The task: among 15 crystals that contain nickel, find one with a mean nearest-neighbour distance of 2.34 Å, within 0.02 Å. Each candidate is calculated in turn with PET-OMat-S in UPET. The table lists the known mean atomic mass of each candidate:

\begin{tabular}{lrr}
\hline
candidate & structure & mean atomic mass (u) \\
\hline
In3Ni & C2/m & 100.8 \\
TiNiSi4 & R-3m & 36.5 \\
Mn3Ni3Sn2 & P4mm & 72.3 \\
Fe2CoNi & P4mm & 57.3 \\
Ni6SiTe2 & I4mm & 70.6 \\
Ni2Si & P-62m & 48.5 \\
Al4NiCu & Cmmm & 38.4 \\
NiSi2P3 & Imm2 & 34.6 \\
CoNiB & Aem2 & 42.8 \\
CdNiSn2 & P-3m1 & 102.1 \\
Li3VNi3O8 & R-3m & 25.1 \\
CoNi2RuSi8 & Cm & 41.8 \\
NiIrSi2 & P4mm & 76.8 \\
NiPtGe2 & Pm & 99.8 \\
Co2NiPt3 & C2/m & 127.0 \\
\hline
\end{tabular}

We can use a trend here. Earlier results for crystals that contain nickel show that the mean nearest-neighbour distance is mostly larger where the mean atomic mass is higher. This points to the next candidate.

First up: Li3VNi3O8, with a mean nearest-neighbour distance of 1.97 Å. Below target, so the search turns to a higher mean atomic mass. Mn3Ni3Sn2 has 72.3 u and gives 2.64 Å. A straight line through the last two results puts the target at a mean atomic mass of about 51.2 u. Of those left, Ni2Si comes nearest, at 48.5 u. It gives 2.34 Å. This is within the tolerance. It is the crystal we were looking for.